This section searches 8 crystals that contain sulfur for one with a maximum atomic spin moment of 1.03 μB. A deviation of 0.04 μB is allowed. Each candidate is calculated separately with LDA in FLEUR. The crystal structures had been relaxed with rVV10 before these calculations.

Earlier calculations give the density of states near the Fermi level for every candidate. We collect them in the following table.

```
candidate  structure  DOS within 0.2 eV of the Fermi level (states/eV per atom)
Re2TeS3         P3m1                                                      0.855
NbVS4          P-6m2                                                      0.862
VSnS4          P-3m1                                                      0.398
ReSnSe2S2      P-3m1                                                      0.733
HfVS4          P-3m1                                                      0.339
MnGa2S4        P-3m1                                                      0.280
TiTeS          P-6m2                                                      0.825
Ga2CoS4        P-3m1                                                      0.258
```

Among crystals that contain sulfur, a higher density of states near the Fermi level mostly goes with a smaller maximum atomic spin moment. This is known from earlier results. It helps us choose the next candidate. The first candidate is ReSnSe2S2. Its maximum atomic spin moment comes out as 0.49 μB. The result falls short of the target. The next crystal needs a lower density of states near the Fermi level. VSnS4 fits this with 0.398 states/eV per atom. Its result is 1.03 μB. This crystal meets the target. No further candidates need to be checked.